I search for the biaxial strain in the (10-10) plane at which the in-plane stress of Ti2AlN (P6_3/mmc) comes to −1.66 GPa, accepting a deviation of 0.40 GPa. Each run is a PBEsol calculation in the unnamed code. The settings available to me are -1, -0.5, +0.5 and +1 %, and nothing in between.

My first calculation is at +0.5 %, and the result is 1.80 GPa.

So far the value is too high. From physics, more stretching needs more tensile stress. I therefore continue with −0.5 %, and the result is −1.87 GPa.

This satisfies the tolerance, so no further run is needed.